Candidates: 13 crystals that contain platinum. Wanted: a Debye temperature of 179.5 K, allowing 7.0 K. Each is calculated in turn with SevenNet-l3i5 in SevenNet. The candidates and their volumes per atom, known from earlier runs:

| candidate | structure | volume per atom (Å³) |
|---|---|---|
| FeNiPt2 | P-6m2 | 13.570 |
| MnPtSb | half-Heusler | 20.178 |
| MnFeNi3Pt3 | P4mm | 13.209 |
| CoNi2Pt | Pmmm | 12.207 |
| CoNiPt2Si4 | Pm | 13.595 |
| NiPdPt2Si4 | Pm | 14.508 |
| PdPtTe4 | P2_1/c | 25.139 |
| CoPtSi | P6_3/mmc | 12.640 |
| Ta2Al3Pt | P6_3/mmc | 15.738 |
| CoPt3Ge4 | Pm | 15.922 |
| Co2NiPt | Amm2 | 12.166 |
| MgHf4Pt | C2/m | 20.581 |
| Mn2CoPt | P4/mmm | 13.655 |

Within crystals that contain platinum, earlier results suggest that a larger volume per atom mostly means a lower Debye temperature. Candidates picked with that in mind. For MgHf4Pt, taken first, the calculated Debye temperature is 169.6 K. Going to a smaller volume per atom because the value is too low: MnPtSb, volume per atom 20.178 Å³, result 178.7 K. This is the crystal sought (target 179.5 K). Search stopped after two runs.